Here's a search through 10 films that contain chlorine for an electron affinity of 2.321 eV (tolerance 0.060 eV). Each electron affinity is an HSE06 calculation in Quantum ESPRESSO, done one candidate at a time. The crystal structures were relaxed beforehand with a different method, PBEsol.

These are the band gap values from earlier calculations, one per candidate:

| candidate | crystal structure | film | band gap (eV) |
|---|---|---|---|
| Ba2Cl3F(001) | – | 9 Å, F at the surface | 6.0 |
| LiAg2BrCl2(11-20) | P3m1 | 5.8 Å | 3.2 |
| K2SCl2O5(010) | – | 11 Å, S at the surface | 4.7 |
| Ba2ICl3(001) | – | 9 Å, I at the surface | 5.5 |
| BaCl2(001) | – | 9 Å, Cl at the surface | 6.5 |
| Li2BrCl(11-20) | – | 8 Å, Cl at the surface | 6.4 |
| Ba2BrCl3(001) | – | 9 Å, Br at the surface | 6.2 |
| KClO3(010) | – | 11 Å, O at the surface | 6.9 |
| RbCl(001) | rock salt | 16.4 Å | 6.0 |
| CsCl(001) | rock salt | 3.4 Å | 5.5 |

Earlier results for films that contain chlorine show that a larger band gap mostly goes with a smaller electron affinity, so that's a useful guide for picking the next candidate.

I started with Li2BrCl(11-20), which gives 1.602 eV. That's below the target. Next is Ba2ICl3(001), whose band gap is smaller at 5.5 eV, and it gives 1.823 eV. The linear estimate from the last two results is a band gap of about 3.5 eV. LiAg2BrCl2(11-20) comes closest among those left, with 3.2 eV, and gives 3.979 eV. From the last two results, a linear estimate gives a band gap of about 5.0 eV. Of the remaining crystals, K2SCl2O5(010) is nearest with 4.7 eV. Its result is 2.352 eV. This one meets the target of 2.321 eV, so the search ends here after four runs.